Using the unnamed code with r2SCAN, we looked for the biaxial strain in the plane normal to [001] at which Sn (diamond) attains a shortest interatomic distance of 2.870 Å, accepting results within 0.002 Å. Runs are available at 0, +1, +1.5, +2, +2.5 and +3 % and at no other settings.

The first run, at 0 %, gives 2.843 Å. The value so far is too low. Since stretching a crystal usually moves its atoms apart, the next run moved to +2 %, which gave 2.864 Å.

Following a straight line through the two most recent runs, we expect the target around +2.57 %. At +2.5 %, the nearest available setting, we obtain 2.869 Å. That result lies within the tolerance, and no further runs were needed. The search took three runs in total.

The runs are gathered below, in the same order in which they were performed.

```
strain (%),shortest distance (Å)
0,2.843
2,2.864
2.5,2.869
```